I tried to determine the biaxial strain in the (110) plane at which Sr2TiNbO6 (P4/mmm) reaches a strain normal to the plane of 0.653 %, allowing a deviation of 0.090 %. All runs were done with PBEsol in VASP 6.6.1. Runs were possible only at -1.6, -0.8, +0.8 and +1.6 %, so I had to choose from these values.

At -0.8 %, where I began, the value came out as 0.449 %.
Because a crystal that is stretched in a plane usually gets thinner across it, and my value was too low, I tried -1.6 % next and obtained 0.920 %.
I found no setting that works. The neighbouring settings -1.6 % and -0.8 % give results on either side of 0.653 %, yet both are outside the tolerance. Of the two, -0.8 % comes closest with 0.449 %, and a linear estimate puts the target at about -1.15 %.